Target: a maximum zone-centre phonon frequency without LO shift of 335 cm⁻¹, within 20 cm⁻¹. Candidates: 15 crystals that contain tellurium. Each is calculated with PBE in the unnamed plane-wave code, one at a time.

The table below lists the volume per atom of each candidate from earlier calculations.

```
candidate     structure  volume per atom (Å³)
Mg2Hg2TeSe3        P3m1                30.528
CdHgTeS            P3m1                31.256
AlInHgTe2Se2         C2                32.010
Pb6TeSe5           P3m1                37.911
Ge2TeS           P4/mmm                23.973
GeBiSbTe4         I-4m2                33.197
PbBi2Te4          I-4m2                37.227
GeBi2Te4          I-4m2                34.220
ZnPb2Te2Se        P-3m1                29.610
BaLiBiTeO6        F-43m                13.094
HgSnPb4Te6        P-3m1                33.883
NaSrLaTeO6        F-43m                13.585
La4Te3N2           Pnnm                30.313
Ca2YInTe5          P2_1                32.869
Zn3Cd2Te2S3         R3m                26.159
```

Earlier data on crystals that contain tellurium show a trend. A larger volume per atom mostly comes with a lower maximum zone-centre phonon frequency without LO shift.

The first candidate is La4Te3N2. Its maximum zone-centre phonon frequency without LO shift comes out at 474 cm⁻¹.

To bring the value down, a crystal with a larger volume per atom is chosen. This is GeBi2Te4 (34.220 Å³), which gives 98 cm⁻¹.

A linear estimate from the last two results gives a volume per atom of about 31.757 Å³. The closest remaining candidate is AlInHgTe2Se2 (32.010 Å³), which gives 324 cm⁻¹.

That is within the tolerance, so this crystal is the one sought. The search took three runs.